The task is to find which of 11 crystals of space group P3m1 has a Fermi velocity of 4.85 ×10⁵ m/s, within 0.20 ×10⁵ m/s. The Fermi velocity is calculated for one candidate at a time with PBEsol in GPAW. The mean nearest-neighbour distance of each candidate is known from earlier calculations and is listed below.

| candidate | mean nearest-neighbour distance (Å) |
|---|---|
| SiPbSb2 | 2.769 |
| InCuO2 | 2.059 |
| Hg2AsF | 2.484 |
| CuSbS2 | 2.345 |
| CuSbSe2 | 2.469 |
| CuAg | 2.597 |
| VGeSnC | 2.124 |
| InAuS2 | 2.461 |
| GaCuPtAs | 2.522 |
| CuSbTe2 | 2.640 |
| AlSbAsP | 2.485 |

For crystals of space group P3m1, previous results indicate that the Fermi velocity is mostly higher when the mean nearest-neighbour distance is larger. This is used to order the candidates.

For GaCuPtAs, the first candidate, the calculation gave 7.05 ×10⁵ m/s. As the value is too high, the search moved to a smaller mean nearest-neighbour distance, choosing CuSbS2 (2.345 Å). The calculation gave 3.86 ×10⁵ m/s. Drawing a straight line through the previous two results pointed to a mean nearest-neighbour distance of about 2.400 Å. Among those left, InAuS2 (2.461 Å) was closest. Its result was 3.90 ×10⁵ m/s. The value lies below the target. The next calculation was for AlSbAsP, which has a larger mean nearest-neighbour distance (2.485 Å), and the result was 4.99 ×10⁵ m/s. The result matches the target of 4.85 ×10⁵ m/s, so this is the crystal that was looked for. The search took four runs.